Dependence of the maximum atomic spin moment of MnCo2Ge (Heusler) on the share of Co replaced by Ni and choice of a working point

At which share of Co replaced by Ni does the maximum atomic spin moment of MnCo2Ge (Heusler) reach 3.108 μB, within 0.008 μB? This is answered by calculations with vdW-DF-C09 in SIESTA. Lattice and atomic positions were taken from an earlier relaxation carried out with PBE. The possible settings for a run are limited to 0, 6.25, 12.5 and 25 %, so the answer has to be found among these values.

Starting at 12.5 %, the result is 3.040 μB. Since the result is too low and the direction of change is not yet known, a second setting, 0 %, is tested. It gives 2.948 μB.

Assuming a straight-line dependence through the last two runs, the target would be met at about 21.7 %. At 25 %, the nearest available setting, the result is 3.103 μB. The target is reached at 25 %, where the calculation gives 3.103 μB. In all, three runs were made.